## Volume per atom of TaW3Se4S4 (P3m1) as a function of strain along [1-100] under uniaxial stress

At which strain along [1-100] under uniaxial stress does the volume per atom of TaW3Se4S4 (P3m1) reach 18.76 Å³, within 0.01 Å³? Calculations with PBE+D3(BJ) in the unnamed plane-wave code are used to find out. For this, the options are -1.5, -1, -0.5 and 0 %, with nothing outside that list.

We start at 0 %, which gives 18.94 Å³. The value so far is too high. Since stretching a crystal usually gives it more volume, the next run uses −0.5 %, which gives 18.88 Å³.

Drawing a straight line through the last two results puts the target near −1.50 %. We run the nearest available setting, −1.5 %, and get 18.76 Å³. This is close enough to 18.76 Å³, and the search ends.